Search among crystals of space group Cmmm that contain fluorine for a target lattice parameter b

Among 8 crystals of space group Cmmm that contain fluorine, one with a lattice parameter b of 6.882 Å (tolerance 0.030 Å) is sought. Each candidate is calculated in turn at the CHGNet 0.3.0 level in the chgnet package.

The table below gives the mean atomic mass for each candidate.

| candidate | mean atomic mass (u) |
|---|---|
| MnCuF4 | 32.4 |
| MgHgF4 | 50.1 |
| CrCuF4 | 31.9 |
| CoNiF4 | 32.3 |
| SiPbN2F2 | 50.2 |
| MgCoF4 | 26.5 |
| CuAsF4 | 35.7 |
| CoPdF4 | 40.2 |

Earlier results for crystals of space group Cmmm that contain fluorine show that those with a higher mean atomic mass mostly have a larger lattice parameter b. This guides the choice of candidates.

For MnCuF4, the first candidate, the calculated lattice parameter b is 6.693 Å. The result falls short of the target. The next candidate has a higher mean atomic mass: CoPdF4 (40.2 u), which gives 6.875 Å. With this result the target of 6.882 Å is met. This is the crystal sought.